**Screening films that contain oxygen for a target electron affinity**

Among 13 films that contain oxygen, we look for one with an electron affinity of 3.71 eV within 0.10 eV, calculating candidates one at a time with SCAN in VASP. The structures had been relaxed with PBEsol before these calculations. The table lists the band gap of each candidate from previous calculations.

| candidate | crystal structure | film | band gap (eV) |
|---|---|---|---|
| Bi2SO2(100) | I4/mmm | 3.8 Å | 1.8 |
| YNbO4(001) | P2/c | 7.9 Å | 4.0 |
| Zr3S2O4(001) | – | 8 Å, S at the surface | 1.8 |
| CdPbO2(010) | P2_1/m | 8.0 Å | 2.4 |
| GeO2(001) | rutile | 8.7 Å | 1.1 |
| ZrHfO4(010) | Pc | 5.0 Å | 3.9 |
| SiGeSn2O8(100) | Cmm2 | 9.6 Å | 1.3 |
| LuVO4(001) | I4_1/a | 11.0 Å | 2.9 |
| ZnBeO2(110) | I-42d | 9.0 Å | 3.2 |
| NbNO(100) | I4_1md | 3.9 Å | 2.2 |
| TiO2(001) | Pnma | 4.5 Å | 2.5 |
| Mg4ZnO5(100) | C2/m | 8.6 Å | 0.4 |
| Al2O3(0001) | – | 9 Å, Al at the surface | 5.6 |

The choice uses the trend found earlier for films that contain oxygen: a larger band gap mostly comes with a smaller electron affinity.

YNbO4(001) comes first and gives 3.54 eV.

This is too low, so a crystal with a smaller band gap follows: ZrHfO4(010) (3.9 eV), which gives 3.71 eV.

The search therefore ends here, with this crystal as the one sought.